At which thickness of a film with (010) faces does the band gap of InAlN2 (Pna2_1) come to 2.404 eV, within 0.003 eV? Calculations with HSEsol in VASP answer this. All calculations used structures that had been relaxed beforehand with HSE06. Only the settings 6.6, 10, 13.3 and 16.6 Å can be used for the calculations.

At 16.6 Å, the first calculation gives 2.507 eV. The starting setting sat at the edge of what is available, and the value it produced is too high. That leaves only settings on one side. Running 10 Å next gives 2.410 eV. The direction was right, but the step was not large enough. A run further on, at 6.6 Å, gives 2.403 eV. That is within the accepted range of the target, so the search finishes here.